**Identifying one of the crystals that contain tantalum with a specified degree of spin polarisation near the Fermi level**

Among 12 crystals that contain tantalum, a crystal with a degree of spin polarisation near the Fermi level of 18.6 % is sought, within a tolerance of 3.0 %. Each candidate is calculated in turn, with r2SCAN in the unnamed code. All calculations start from geometries relaxed with PBEsol. The following table gives the known mean atomic mass of each candidate.

| candidate | structure | mean atomic mass (u) |
|---|---|---|
| TaFeGe | P-62m | 103.14 |
| TaV2CrC4 | C2/m | 47.86 |
| TaVO4 | Cmmm | 49.31 |
| Ta2CoRu | P4/mmm | 130.48 |
| TaCo2Cu | P3m1 | 90.59 |
| TaCrN2 | Cm | 65.24 |
| TaVSe5 | I4mm | 89.54 |
| TaRuO4 | Cmmm | 57.67 |
| Ta2Cr3CN4 | Amm2 | 58.59 |
| TaCoIr | Imma | 144.03 |
| TaCrN2 | R-3m | 65.24 |
| TiTaO4 | P-4m2 | 48.80 |

In earlier work on crystals that contain tantalum, crystals with a higher mean atomic mass have mostly shown a lower degree of spin polarisation near the Fermi level. The next candidate is chosen with this in mind.

For TiTaO4, the first candidate, the calculation gave 79.0 %. As the value is too high, the search moved to a higher mean atomic mass, choosing Ta2CoRu (130.48 u). The calculation gave 12.5 %. Too low. Following the rule of thumb, TaFeGe was chosen next for its lower mean atomic mass of 103.14 u, and it gave 17.6 %. TaFeGe gives 17.6 %, which satisfies the target of 18.6 %. This concludes the search, which required three runs.